## Looking through crystals of three elements for a given formation energy

We have 12 crystals of three elements and want one whose formation energy is -2.256 eV/atom, give or take 0.100 eV/atom. We calculate the formation energy for one candidate after another with WC in SIESTA 5.4.2.

Here is the volume per atom for each candidate, taken from earlier calculations.

```
candidate  structure  volume per atom (Å³)
AlGa3O6           R3                 9.553
Ta2Al3Co        R-3m                14.503
AlNi2W       Heusler                12.636
GeSn2C            Pm                21.043
InNiCu          P3m1                14.541
Cu7AuO4         P2/m                13.008
GaInSb2        F-43m                32.171
ScAlN2          R-3m                 9.838
Pd2SiGe       Pmc2_1                15.436
AlInO3           R-3                10.738
TiGe2N4          R3m                10.552
AlIn3As4         R3m                27.249
```

For crystals of three elements, earlier results tell us something useful: when the volume per atom is larger, the formation energy is mostly higher too. So we let the volume per atom steer the search.

We start with InNiCu, and its formation energy comes out at 0.259 eV/atom. Too high. We move to a smaller volume per atom and take AlGa3O6, whose volume per atom is 9.553 Å³. It gives -2.235 eV/atom. That matches what we want, so this crystal is our answer.